**Matching a desired maximum zone-centre phonon frequency without LO shift within a set of crystals of space group P3m1**

This section shows how to search a set of 13 crystals of space group P3m1 for a maximum zone-centre phonon frequency without LO shift of 610.2 cm⁻¹, within 20.0 cm⁻¹. The maximum zone-centre phonon frequency without LO shift of each candidate is calculated in turn with PET-MAD-S 1.6 in UPET.

For every candidate the mean atomic mass is already known, as listed in the following table.

| candidate | mean atomic mass (u) |
|---|---|
| TaWMo2N4 | 76.6 |
| TaNbN2 | 75.5 |
| GaIn5SbP5 | 76.7 |
| Al2InBSb4 | 83.3 |
| Zr3Ge4Sn | 85.4 |
| GaIn2As2N | 77.2 |
| Na3Li3Sb2 | 41.7 |
| Al2Ga3BiN6 | 46.3 |
| TaVGe | 101.5 |
| CuAgRhIr | 116.6 |
| TaWGe | 145.8 |
| MgZrN2 | 35.9 |
| Zn2Pb2TeSe2S | 107.8 |

Among crystals of space group P3m1, a higher mean atomic mass has mostly gone together with a lower maximum zone-centre phonon frequency without LO shift in earlier results. This helps us decide which candidate to try next. To begin with, we calculate TaVGe and find a maximum zone-centre phonon frequency without LO shift of 302.6 cm⁻¹. The result falls short of the target. Following the rule of thumb, we move to a lower mean atomic mass and calculate Al2Ga3BiN6, whose mean atomic mass is 46.3 u. The result is 783.1 cm⁻¹. The last two results define a straight line, which reaches the target at a mean atomic mass of approximately 66.2 u. The remaining candidate nearest to this is TaNbN2, with 75.5 u, and it gives 698.2 cm⁻¹. The result exceeds the target. Following the rule of thumb, we move to a higher mean atomic mass and calculate Zr3Ge4Sn, whose mean atomic mass is 85.4 u. The result is 267.1 cm⁻¹. A linear estimate from the last two results suggests a mean atomic mass of roughly 77.5 u. Among those left, GaIn2As2N is the nearest, at 77.2 u. Its result is 596.4 cm⁻¹. This crystal meets the target within the tolerance, which concludes the search.